Using vdW-DF-cx in SIESTA, I searched for the share of Sn replaced by Si at which Sn (I4_1/amd) has a density of 7.051 g/cm³, with a tolerance of 0.200 g/cm³. The calculations were limited to the settings 0, 25, 62.5, 75 and 100 %. Any answer therefore refers to one of these values rather than to a point in between.

At 62.5 %, the first calculation gives 5.036 g/cm³. This is too low, and one run does not show which way to go, so a second run was made at 25 %. It gives 6.353 g/cm³. The last two runs, joined by a straight line, point to about 5 %. At 0 %, the closest setting to that, the value is 7.038 g/cm³. This is within the tolerance, so the search ended here.